Among 9 crystals of space group P-3m1, the search looks for one with a c-axis lattice thermal conductivity at 300 K of 7.1 W/(m K) (within 0.3 W/(m K)). Each candidate is calculated separately with PET-OMAD-S in UPET. For each candidate, the transverse speed of sound is already known from previous calculations. These values are listed below.

```
candidate,transverse speed of sound (km/s)
Ca2MgS3,3.9
Sc2GaN3,4.4
SrMg2Sb2,2.4
CaMg2As2,3.2
SrZn2N2,3.6
Ca2MgSe3,2.9
Y2O3,2.9
Sc2InN3,4.4
Sc2AlN3,5.9
```

For crystals of space group P-3m1, the transverse speed of sound and the c-axis lattice thermal conductivity at 300 K have mostly risen together in earlier results. Those with a higher transverse speed of sound tend to have a higher c-axis lattice thermal conductivity at 300 K, and this guides the choice.

Sc2InN3 is calculated first, with a result of 9.2 W/(m K). The last result is too high, so a crystal with a lower transverse speed of sound is next: Ca2MgS3, whose transverse speed of sound is 3.9 km/s. It gives 11.5 W/(m K). The result for Ca2MgS3 moved away from the target, against the rule of thumb. So the transverse speed of sound is not all that counts, and the search continues. To bring the result down, the search picks a crystal with a lower transverse speed of sound: Ca2MgSe3 (2.9 km/s). It gives 6.9 W/(m K). This crystal meets the target of 7.1 W/(m K), which ends the search.